# Finding the thickness of a film with (100) faces that gives AlBN2 (Pmn2_1) the right electron affinity

To settle which thickness of a film with (100) faces yields an electron affinity of 2.26 eV for AlBN2 (Pmn2_1), within 0.01 eV, a series of PBEsol calculations was run in GPAW. Runs are available at 4.2, 7.1, 9.9 and 12.7 Å and at no other settings.

Starting at 4.2 Å, the calculation returns 3.06 eV. The search began at the edge of the range, where the result turned out too high. That narrowed the options to settings on one side only, and the following run, with 9.9 Å, gives 2.26 eV. This result is close enough to the target of 2.26 eV, and the search stops.